Adjusting pressure to reach a chosen minimum optical phonon frequency in NiCl2 (R-3m)

For NiCl2 (R-3m), I searched for the pressure that brings the minimum optical phonon frequency to 168.6 cm⁻¹ ± 1.0 cm⁻¹. All runs used PET-OMat-S+D3(BJ) in UPET 0.3.1. In this setup, runs are possible only at 0, 1.5, 3 and 4.5 GPa.

I began with a run at 4.5 GPa, which gave 193.9 cm⁻¹.
Because the first result was too high at the extreme setting, only one side of the range is left to search. I took 1.5 GPa next and obtained 173.3 cm⁻¹.
I continued in the same direction to 0 GPa, since the previous step had not gone far enough. It gave 169.3 cm⁻¹.
The result lies within the tolerance of the target, so no further runs are needed.

For reference, I collect every run from this section below, in the order they were carried out.

```
pressure (GPa)	min. optical phonon at Γ (cm⁻¹)
4.5	193.9
1.5	173.3
0	169.3
```